This report covers a search for the strain along [111] under uniaxial stress that gives C (diamond) a uniaxial stress of -31.7 GPa within 3.0 GPa, based on non-SCC DFTB calculations in DFTB+. Only -2.4, -1.2, +1.2 and +2.4 % are available as settings for the runs.

The initial calculation is made at +2.4 % and returns 27.9 GPa. The result so far is too high, and more stretching needs more tensile stress. On that basis the search continues with +1.2 %, which returns 14.7 GPa. The last two runs, joined by a straight line, point to roughly -3.0 %. Run at -2.4 %: -33.5 GPa. That meets the target of -31.7 GPa within the set tolerance, so no further runs are needed.